This entry searches 11 crystals that contain zirconium for one with a formation energy of -3.33 eV/atom, within 0.10 eV/atom. Each candidate is calculated in turn with LDA in GPAW 26.7.0.

Below is the mean atomic mass of each candidate, known beforehand.

| candidate | structure | mean atomic mass (u) |
|---|---|---|
| Zr3HfO8 | C222 | 48.3 |
| ZrHf2TiO8 | Pmm2 | 52.0 |
| ZrPtSi2 | Pmn2_1 | 85.6 |
| Zr3GeO8 | Pmm2 | 39.5 |
| ZrIr3 | Cu3Au type | 167.0 |
| ZrWSi4 | F222 | 64.6 |
| Sr2ZrTiO6 | P4mm | 41.0 |
| ZrHfGe2 | P4/mmm | 103.7 |
| Zr5TaSi2C4 | P-3m1 | 61.8 |
| ZrHfB2 | P4/mmm | 72.8 |
| ZrO2 | Pca2_1 | 41.1 |

The choice here is guided by earlier results for crystals that contain zirconium, where a higher mean atomic mass has mostly come with a higher formation energy.

The first crystal calculated is ZrPtSi2. Its formation energy is -0.78 eV/atom.

To bring the value down, a crystal with a lower mean atomic mass is needed. Zr3GeO8, with a mean atomic mass of 39.5 u, gives -3.30 eV/atom.

That is close enough to -3.33 eV/atom, which makes this the crystal the search was after.